Finding the biaxial strain in the (001) plane that sets the volume per atom of GeSn (Fmmm)

This search looks for the biaxial strain in the (001) plane at which the volume per atom of GeSn (Fmmm) comes to 24.568 Å³, within 0.020 Å³. Each run uses PBE in Quantum ESPRESSO. Only the values 0, +1.5, +3 and +4.5 % can be sampled in the calculations.

At 0 %, the first run gives 24.084 Å³. The last value was too low. It is known that stretching a crystal usually gives it more volume. This points to +3 % as the next setting. The run gave 24.555 Å³. This value is close enough to the target. The search is complete after two runs.